We sought the biaxial strain in the (001) plane at which the density of Zr2HfTiO8 (Cmm2) reaches 6.49 g/cm³, within 0.02 g/cm³, using r2SCAN calculations in VASP. Only the settings -4.5, -3, -1.5 and 0 % are accessible in the present set of runs.

At -1.5 %, the initial calculation yields 6.25 g/cm³.
At this stage the result was too low. It is known that stretching a crystal usually lowers its density, so -3 % was chosen next, giving 6.37 g/cm³.
Linear estimation from the last two results places the target near -4.5 %, so we ran -4.5 %, which yields 6.49 g/cm³.
The result agrees with the target of 6.49 g/cm³ within the tolerance, so the search stopped here.